### Biaxial strain in the (0001) plane required for a target minimum optical phonon frequency in PdTe2 (CdI2 type)

For PdTe2 (CdI2 type), the biaxial strain in the (0001) plane giving a minimum optical phonon frequency of 77 cm⁻¹, within 1 cm⁻¹, was sought. The runs used PBEsol in VASP. Runs were available for 0, +1.2, +2.4 and +3.6 %, and only for these.

The run at 0 % came first and yielded 81 cm⁻¹.

The first run used a setting at one end of the range and gave a value that was too high. The search therefore moved to the only side left and tried +1.2 %, which gave 77 cm⁻¹. With this the target of 77 cm⁻¹ was met within the tolerance, and the search stopped.